You wanted to know at which share of Ga replaced by Al Ga8SbP7 (Cm) has a Debye temperature of 367.82 K, to within 5.00 K. I ran SevenNet-0 in SevenNet at several settings to find out. Keep in mind that the calculations can only be done at 12.5, 62.5, 75 and 100 %.

At 100 %, the first result was 419.82 K. After the first result came back too high at an end of the range, the search could only go one way. 75 % was next in line and returned 384.08 K. Drawing a straight line through the last two results puts the target near 64 %, so I went to the closest setting, 62.5 %, and got 369.20 K. This lands close enough to the target of 367.82 K, and the search ended after three runs.